Our goal: tune the pressure until the mean nearest-neighbour distance of TiNi2RuSi8 (Cmmm) comes to 2.294 Å, to within 0.003 Å. Each run is a PET-OMAD-S calculation done in UPET 0.3.1. Keep in mind that runs are possible only at 0, 4, 8, 12 and 16 GPa, and at no other setting.

Starting at 8 GPa, we get 2.322 Å.
Here the physics tells us where to go: pressure usually brings the atoms closer together. Our value is too high, so we step to 16 GPa and get 2.295 Å.
That is within the tolerance, and the search stops after two runs.